Finding a crystal with a set formation energy among crystals of space group Pmc2_1 that contain silicon

For 14 crystals of space group Pmc2_1 that contain silicon, PBEsol calculations in the unnamed plane-wave code determine the formation energy one crystal at a time until one matches -0.62 eV/atom within 0.01 eV/atom. From earlier calculations, the volume per atom of every candidate is known:

\begin{tabular}{lr}
\hline
candidate & volume per atom (Å³) \\
\hline
HfPdSi2 & 15.8 \\
Ta2SiC & 13.7 \\
TiTaSi2 & 14.7 \\
Ni2SiGe & 12.5 \\
PdPtSi2 & 14.7 \\
ZrPdSi2 & 15.9 \\
PtIrSiGe & 15.1 \\
Zr2SiC & 14.3 \\
ZrHfSiC & 14.1 \\
NiPdSi2 & 13.2 \\
Hf2SiC & 13.9 \\
PtIrSi2 & 14.5 \\
Th2SiGe & 24.2 \\
ZrSiO4 & 17.1 \\
\hline
\end{tabular}

The search draws on a trend from earlier results: crystals of space group Pmc2_1 that contain silicon with a larger volume per atom mostly have a lower formation energy.

The search begins with HfPdSi2, which gives -0.53 eV/atom.

The result exceeds the target. We pick ZrPdSi2, with a larger volume per atom of 15.9 Å³, and obtain -0.61 eV/atom.

The result falls within the tolerance of the target, so this crystal is the one sought, found after two runs.